Goal for Mg2Si (antifluorite): find the share of Si replaced by Sn that gives a longitudinal speed of sound of 6.492 km/s, to within 0.100 km/s. Runs are done in VASP at the PBEsol level. Calculations are limited to 0, 25, 50 and 75 %.

Starting at 0 %, the calculation gives 7.695 km/s. Too high on the first run, which already used an extreme setting. The remaining choices all lie on one side. Trying 50 %: 5.707 km/s. On a linear estimate the target lies at about 30 %. The closest setting that can be run is 25 %: 6.500 km/s. Close enough to 6.492 km/s. Stopped after three runs.